The question is at which biaxial strain in the (100) plane the maximum zone-centre phonon frequency without LO shift of RuSb2 (Pnnm) reaches 241 cm⁻¹, within 1 cm⁻¹. I answered it with PBEsol calculations in VASP. Calculations can only be done at -1.5, -0.75, 0, +0.75 and +1.5 %.

Starting at 0 %, the result is 249 cm⁻¹. Too high, and one result says nothing about the direction. The next run, at −1.5 %, gives 256 cm⁻¹. Drawing a straight line through the last two results gives roughly +1.71 %. The next run is at +1.5 %, the nearest available setting, and gives 241 cm⁻¹. With this result inside the tolerance, the search is complete after three runs.